# Identification of a crystal with a specified effective hole mass among crystals of four elements

The aim is to identify which of 10 crystals of four elements has an effective hole mass of 1.24 mₑ, within 0.07 mₑ. The effective hole mass is calculated for one candidate at a time with revTPSS in VASP. The crystal structures used here had previously been relaxed with r2SCAN.

The following values of band gap were taken from earlier calculations on the candidates.

| candidate | band gap (eV) |
|---|---|
| Ga4In4As3P5 (Amm2) | 0.682 |
| Sr2HfPbO6 (Fm-3m) | 2.757 |
| ScZnInO4 (R3m) | 1.816 |
| GaPbBO4 (Pnma) | 3.263 |
| Lu2BeP2S (P-6m2) | 0.906 |
| BaZr2PbO6 (I-42m) | 3.336 |
| Rb2Au2I3Cl3 (P1) | 0.388 |
| Zn2SiSnN4 (Pc) | 1.465 |
| GaSnBO4 (Pnma) | 3.072 |
| AlFe2BiO6 (R3) | 0.742 |

The choice of candidates is guided by earlier results for crystals of four elements, in which a larger band gap mostly goes with a larger effective hole mass.

Starting with Zn2SiSnN4, a value of 0.89 mₑ was obtained.

As the last result is too low, Sr2HfPbO6, with a larger band gap (2.757 eV), was calculated next and gave 1.22 mₑ.

With this result inside the tolerance, the search among the crystals was concluded after two runs.